### The band gap of crystals that contain barium and the search for a prescribed value

One of 17 crystals that contain barium with a band gap of 5.108 eV, within a tolerance of 0.200 eV, is sought. The candidates are calculated in turn with r2SCAN+rVV10, using VASP 6.6.1. Relaxation of the crystal structures had been carried out with r2SCAN before the present calculations were made. Values of the mean atomic mass, known beforehand for every candidate, are collected in the following table.

```
candidate                  mean atomic mass (u)
Ba3Al3Si2Ge (R32)                            69
BaFe2S4 (I4/m)                               54
Ba2ScBiO6 (Fm-3m)                            62
Ba2SrSi6N2O12 (P3)                           33
BaO (P4_2/mnm)                               77
Ba2Ag2CS (P-6m2)                             89
BaBiO3 (C2/m)                                79
BaSr2Ti3O9 (P4/mmm)                          40
Ba2TaBiO6 (R-3)                              76
BaCuO2 (Pmma)                                58
BaSrZr2O6 (Amm2)                             50
BaSn5 (P6/mmm)                              122
Ba4Sb3 (I-43d)                              131
BaRh2Bi2 (I4/mmm)                           152
BaAg2S2 (I4/mmm)                             83
Ba4Ti5PbO15 (P4/mmm)                         49
BaTaO3 (cubic perovskite)                    73
```

The choice is guided by a trend seen in earlier results for crystals that contain barium: among them, a higher mean atomic mass mostly goes with a smaller band gap. A value of 0.000 eV results for Ba2Ag2CS, the first candidate. A crystal with a lower mean atomic mass is needed because the last value is too low. The choice falls on Ba2SrSi6N2O12 (mean atomic mass 33 u), which gives 5.217 eV. Since this value lies within the tolerance, the crystal is identified as the one that was sought, two runs having been made in all.